**Finding the strain along [110] under uniaxial stress that gives ZrHfN2F2 (P-4m2) a chosen minimum direct gap**

The aim is to set the strain along [110] under uniaxial stress so that ZrHfN2F2 (P-4m2) reaches a minimum direct gap of 3.386 eV, to within 0.010 eV. Calculations with PBEsol in Quantum ESPRESSO are used for this. Runs are only possible at 0, +1, +2 and +3 %.

To begin, we take 0 %. This yields 3.655 eV. Starting at an extreme setting gave a value that was too high. Only one direction is now open. The next run uses +2 % and returns 3.514 eV. Fit a straight line to the last two points. It meets the target at about +3.8 %. So the next run is at +3 %, the nearest setting, and gives 3.383 eV. The target is met at +3 %, with 3.383 eV. In total we needed three runs.